### Identification of a crystal with a target formation energy among crystals of space group P6/mmm that contain boron

Among 8 crystals of space group P6/mmm that contain boron, one is to be found whose formation energy equals -0.88 eV/atom within a tolerance of 0.01 eV/atom. The candidates are calculated one after another, with LAK in VASP 6.6.1. The table below lists the volume per atom of the candidates, taken from earlier calculations.

| candidate | volume per atom (Å³) |
|---|---|
| ZrNbB4 | 9.965 |
| TiNbB4 | 9.101 |
| HfNbB4 | 9.764 |
| YB2 | 12.319 |
| TiB2 | 8.656 |
| MgB2 | 9.466 |
| ScB2 | 10.200 |
| ScNbB4 | 9.745 |

The selection is guided by earlier results for crystals of space group P6/mmm that contain boron, in which a larger volume per atom mostly accompanies a higher formation energy. The first candidate chosen is ZrNbB4. Its formation energy is calculated as -0.86 eV/atom. The value lies above the target. A candidate with a smaller volume per atom is therefore needed, and HfNbB4, with 9.764 Å³, is calculated, giving -0.86 eV/atom. Since the result exceeds the target, the next candidate should have a smaller volume per atom. ScNbB4 is chosen (9.745 Å³), and -0.88 eV/atom is obtained. The search is concluded here, as this crystal gives the required value.